The density of Al (P6_3/mmc) depends on the pressure. We look for the pressure at which it equals 2.799 g/cm³, within 0.009 g/cm³. All runs use MEAM in LAMMPS. Only the settings 0, 1.5, 3 and 6 GPa are available for the calculations.

Step 1: run at 0 GPa. The value is 2.699 g/cm³. Physics helps here: pressure raises the density. The current value is too low. So we move to 1.5 GPa. Its result is 2.749 g/cm³. A linear estimate from the last two runs gives about 3.0 GPa. The nearest setting we can use is 3 GPa. There the value is 2.796 g/cm³. The value matches the target within the tolerance. The search is complete after three runs.